## Selecting one of the crystals that contain zinc by its volume per atom

Among 15 crystals that contain zinc, we seek one whose volume per atom is 27.79 Å³, to within 0.70 Å³. Each candidate is calculated in turn with r2SCAN, using the unnamed plane-wave code. The mean atomic mass of each candidate is already known and is listed below.

| candidate | structure | mean atomic mass (u) |
|---|---|---|
| Zn6SnO8 | Fm-3m | 42.60 |
| TiZnCuAgS4 | I-4 | 51.61 |
| Zn2CdWO6 | Imm2 | 52.30 |
| NaZn2AlTe4 | I-42m | 86.39 |
| Zn5TeSe3S | Imm2 | 72.35 |
| Mg4ZnCdO6 | Pm | 30.92 |
| ZnCu | NiAs type | 64.46 |
| Zn3HgSe2S2 | P3m1 | 77.35 |
| TiZn2 | cubic Laves | 59.54 |
| ZnSiN2 | R3m | 30.37 |
| ZnCd2HgSe4 | Cm | 100.83 |
| ZnCuAgGeS4 | I-4 | 54.71 |
| Mg2Zn3Te3Se2 | R3m | 78.55 |
| Zr2TiZn3N6 | P31m | 42.54 |
| ZnAlInO4 | R3m | 38.74 |

For crystals that contain zinc, earlier results indicate that the volume per atom is mostly larger where the mean atomic mass is higher. The choice of candidate is guided accordingly.

Starting with ZnCu, we obtain 12.50 Å³. The result falls short of the target. We therefore turn to ZnCd2HgSe4, whose mean atomic mass is higher at 100.83 u, and obtain 27.39 Å³. This meets the requirement, and the search is complete after two runs.